In this part we want to find the thickness of a film with (110) faces at which the electron affinity of HgSe (zinc blende) reaches 4.17 eV, within 0.05 eV. To answer this we ran calculations with r2SCAN in VASP. Only the settings 4.3, 8.7, 13 and 17.4 Å were possible for the runs.

The run at 17.4 Å comes out at 5.16 eV.
The value from the first run, at the extreme setting, was too high. With only one direction left to go, we moved on to 13 Å. This run gave 4.98 eV.
The last step went the right way but not far enough, so we went on to 8.7 Å. It gives 4.71 eV.
We moved in the right direction, just not far enough. Going on to 4.3 Å gives 4.18 eV.
That is within the tolerance, so the search stops here.